Sought is the crystal among 10 films that contain oxygen with an ionisation energy of 6.613 eV, within 0.100 eV. The ionisation energy is calculated one candidate at a time with PBEsol in VASP.

For each candidate, the mean nearest-neighbour distance from previous calculations is shown in the table below.

```
candidate         crystal structure                     film  mean nearest-neighbour distance (Å)
ZnCdO2(11-20)                  P3m1                    5.1 Å                                1.958
GaCuO2(11-20)              P6_3/mmc                    5.9 Å                                1.848
SiGeSn2O8(010)                 Cmm2                    9.6 Å                                1.838
LiAlO2(11-20)                  R-3m                    4.2 Å                                1.855
Na2LiSbO4(11-20)              P-6m2                    3.6 Å                                1.994
Zn3CdO4(010)                     Cm                    5.0 Å                                1.930
MgZnCd2O4(11-20)               P3m1                    5.1 Å                                1.993
Li2MnO2(0001)                 P-3m1                    5.2 Å                                1.993
Mg2SiGeO6(100)                    –  10 Å, Ge at the surface                                1.808
Ga2O3(0001)                    R-3c                    6.7 Å                                1.866
```

Among films that contain oxygen, a larger mean nearest-neighbour distance has mostly been found together with a lower ionisation energy in earlier calculations, and the search is guided accordingly.

1. Li2MnO2(0001) is calculated first, giving 1.701 eV.
2. The result is too low. Mg2SiGeO6(100), whose mean nearest-neighbour distance is smaller at 1.808 Å, follows and gives 6.677 eV.

This matches 6.613 eV within the tolerance, so the search is concluded with this crystal.